This search covers 10 crystals of space group P6_3/mmc that contain indium. The target mean nearest-neighbour distance is 3.3780 Å, with a tolerance of 0.0400 Å. One candidate at a time is calculated with MACE-MPA-0, using MACE. We know the mean atomic mass of each candidate in advance. The table shows these values.

```
candidate	mean atomic mass (u)
GaInTe3	113.47
GaInO3	46.51
ScInO2	47.94
Hf2InN	121.45
GaInS3	56.14
CaIn2	89.91
In	114.82
Hf2InC	120.95
V2InN	57.68
GaInSe3	84.29
```

We use a rule from earlier results for crystals of space group P6_3/mmc that contain indium. In these crystals, the mean nearest-neighbour distance mostly rises with the mean atomic mass. So a higher mean atomic mass points to a larger mean nearest-neighbour distance. The search begins with CaIn2, which gives 3.0495 Å. Since the result is too low, the next candidate has a higher mean atomic mass. It is In, whose mean atomic mass is 114.82 u. The calculation gives 3.3729 Å. This value is close enough to 3.3780 Å. The search is complete after two runs.